Finding the biaxial strain in the (001) plane that gives Sc2Si2O7 (C2/m) a chosen volume per atom

Using LAMMPS 22 Jul 2025 with rigid-ion Morse, we search for the biaxial strain in the (001) plane giving Sc2Si2O7 (C2/m) a volume per atom of 12.03 Å³, within 0.02 Å³. Runs can only be done at 0, +1, +2 and +3 %.

First, at 0 %: 11.66 Å³. It is known that stretching a crystal usually gives it more volume. As the current value is too low, the search moves to +2 % and obtains 11.91 Å³. Next, a linear estimate: about +3.0 %. The nearest available setting is +3 %, and it gives 12.03 Å³. This lies within the tolerance of the target, so the search ends after three runs.